The question addressed here is which pressure yields a lattice parameter c of 17.110 Å for Al2InAs2P (I-4m2), within 0.008 Å. It is answered by r2SCAN calculations in the unnamed plane-wave code. Only the settings 0, 0.5, 1 and 2 GPa could be sampled in the runs.

The first calculation, at 0 GPa, gives 17.262 Å. The last value was found to be too high. This points to the side of 1 GPa, because pressure usually shortens the lattice parameters, and a value of 17.183 Å was obtained with that setting.

A straight line through the last two results reaches the target at about 1.92 GPa. The nearest available setting, 2 GPa, gives 17.108 Å. The target value, 17.110 Å, is thus reached within the tolerance, and the search was stopped.